Among 13 crystals with the cubic perovskite structure, we look for one with an effective electron mass of 0.518 mₑ, to within 0.010 mₑ. Each candidate is calculated in turn, with r2SCAN in the unnamed plane-wave code.

For reference, these are the band gaps of the candidates from earlier calculations.

\begin{tabular}{lr}
\hline
candidate & band gap (eV) \\
\hline
SrTiO3 & 2.26 \\
LaAlO3 & 4.02 \\
CsPbBr3 & 2.03 \\
CsPbF3 & 3.18 \\
HfPbO3 & 2.91 \\
BaZrO3 & 3.73 \\
KCdF3 & 3.84 \\
KMgF3 & 8.30 \\
HfGeO3 & 1.76 \\
CsPbI3 & 1.71 \\
SnPbO3 & 2.22 \\
YAlO3 & 3.41 \\
CsCaBr3 & 5.20 \\
\hline
\end{tabular}

Among crystals with the cubic perovskite structure, a larger band gap mostly goes with a larger effective electron mass, according to earlier results. That helps us pick the next candidate. Our first calculation, for CsPbF3, gives 0.435 mₑ. The value is too low. Going to a larger band gap, the next candidate is LaAlO3 at 4.02 eV, giving 0.556 mₑ. Going by a straight line through the last two points, a band gap of about 3.76 eV should hit the target. The nearest candidate left is BaZrO3 (3.73 eV), giving 0.516 mₑ. That is within the tolerance, so the search is over.